Search over strain along [100] under uniaxial stress for Al5AsP4 (Imm2). Target minimum direct gap: 1.160 eV within 0.010 eV. Each run is a PBEsol calculation in VASP 6.6.1. Calculations can be done for -3, -2, -1 and 0 % and for no other settings.

The search starts at 0 %, which gives 1.286 eV. An extreme setting was used for the first run. The value it gave was too high. The search can only move one way from there. -1 % came next. It gave 1.233 eV. By a straight line through the last two results, the target lies near -2.4 %. -2 % is the closest setting available. It yields 1.163 eV. The target was 1.160 eV. This result is within the tolerance. No further runs are needed.